At which biaxial strain in the (001) plane does the density of HfTiPb2O6 (Pmm2) equal 9.048 g/cm³, within 0.006 g/cm³? The question is answered by PET-MAD-S 1.6 calculations in UPET. Results may be obtained at -1, -0.5, 0, +0.5 and +1 %, but not at intermediate or other settings.

At 0 %, the first run yields 9.002 g/cm³. At this stage the result was too low. It is known that stretching a crystal usually lowers its density. Accordingly, the search moved to -1 %, where the calculated value was 9.046 g/cm³. This result lies within the tolerance, and the search ended.